Using VASP with PBEsol, we search for the biaxial strain in the (001) plane giving La2ScInO6 (P2_1/c) a minimum direct gap of 4.185 eV, within 0.010 eV. Only the settings -2.4, -1.2, 0, +1.2 and +2.4 % are available for runs.

First, at 0 %: 4.253 eV. Too high so far. To find the right direction, a second run at −2.4 % is made, giving 4.370 eV. Drawing a straight line through the last two points puts the target near +1.4 %. We run the closest available setting, +1.2 %, and get 4.190 eV. This lies within the tolerance of the target, so the search ends after three runs.

Below is every run from this study, in chronological order.

```
strain (%)  minimum direct gap (eV)
0                             4.253
−2.4                          4.370
1.2                           4.190
```